Aim: the pressure that brings the minimum direct gap of LiCl (wurtzite) to 6.718 eV, within 0.020 eV. Method: r2SCAN in GPAW 26.7.0. The protocol allows runs at 0, 1, 2, 3 and 4 GPa and at no other settings.

I begin with a run at 2 GPa and obtain 6.877 eV. Too high so far. Since a single point does not tell me the direction, I run at 4 GPa as well and obtain 7.070 eV. I estimate the target at about 0.4 GPa with a straight line through the previous two runs. Running at 0 GPa, the nearest setting, I obtain 6.641 eV. From a straight line through the last two results, I expect the target near 0.7 GPa. At 1 GPa, the nearest setting I can use, the result is 6.765 eV. Between 0 GPa and 1 GPa there is no further setting to try, and the target of 6.718 eV falls between their results. Neither is within the tolerance. Closest: 1 GPa, giving 6.765 eV. Linear estimate for the target: about 0.6 GPa.

The table below lists all runs described above, in the order in which I made them.

```
pressure (GPa)  minimum direct gap (eV)
2                                 6.877
4                                 7.070
0                                 6.641
1                                 6.765
```